Search over 11 crystals that contain aluminium for a Debye temperature of 375.87 K within 20.00 K. Method: PET-OMat-S+D3(BJ) in UPET 0.3.1, one candidate per run.

The table lists the mean nearest-neighbour distance of every candidate, as known from earlier calculations.

```json
[
  {"candidate": "Al2Ga9InN12", "structure": "P31m", "mean nearest-neighbour distance (Å)": 1.9408},
  {"candidate": "AlAs", "structure": "Pa-3", "mean nearest-neighbour distance (Å)": 2.4297},
  {"candidate": "Sc2Al2InN5", "structure": "R-3m", "mean nearest-neighbour distance (Å)": 2.1456},
  {"candidate": "AlGa3InAsP4", "structure": "Cm", "mean nearest-neighbour distance (Å)": 2.3846},
  {"candidate": "ZnAlGaSe4", "structure": "I-4", "mean nearest-neighbour distance (Å)": 2.4189},
  {"candidate": "Al4As3P", "structure": "R3m", "mean nearest-neighbour distance (Å)": 2.4167},
  {"candidate": "AlIn2As2P", "structure": "I-4m2", "mean nearest-neighbour distance (Å)": 2.5131},
  {"candidate": "Al6GaP7", "structure": "I-4m2", "mean nearest-neighbour distance (Å)": 2.3596},
  {"candidate": "Al4AsP3", "structure": "P-4m2", "mean nearest-neighbour distance (Å)": 2.3763},
  {"candidate": "AlGa4Sb5", "structure": "R3m", "mean nearest-neighbour distance (Å)": 2.6547},
  {"candidate": "Al6TeO12", "structure": "R-3", "mean nearest-neighbour distance (Å)": 1.8791}
]
```

Guide: for crystals that contain aluminium, earlier results show a lower Debye temperature mostly where the mean nearest-neighbour distance is larger.

For Al6TeO12, tried first, the Debye temperature comes out at 790.98 K.

Too high, hence AlGa3InAsP4, with mean nearest-neighbour distance 2.3846 Å, which is larger. It gives 378.13 K.

So this crystal is the one sought.